This search targets a lattice parameter b of 4.3116 Å (within 0.0200 Å) for SiGe3 (R3m) by varying the share of Ge replaced by Sn. All runs use GFN1-xTB in tblite 0.8.0. Only the settings 0, 33.3, 66.7, 83.3 and 100 % could be computed, so the answer has to be chosen from among them.

At 83.3 %, the first calculation yields 4.3737 Å.

The value lies above the target. With only one point I cannot tell the direction, so I try 66.7 % next and obtain 4.3002 Å.

This matches the target of 4.3116 Å within the tolerance, so I stopped the search after two runs.

An interpolation between the runs places exactly 4.3116 Å near 69.3 %.